## A search over strain along [110] under uniaxial stress for a chosen volume per atom of InTe (rock salt)

For InTe (rock salt), the question was at which strain along [110] under uniaxial stress its volume per atom would equal 30.13 Å³, to within 0.02 Å³. Runs with PET-MAD-S 1.6 in UPET were made to answer it. Runs could be performed only at -2, -1, 0, +1 and +2 %.

At 0 %, the first run gave 30.32 Å³. Because stretching a crystal usually gives it more volume, and the value obtained so far was too high, the appropriate next setting was -2 %. It gave 30.14 Å³. That value was close enough to 30.13 Å³, and no further runs were made. In total the search took two runs.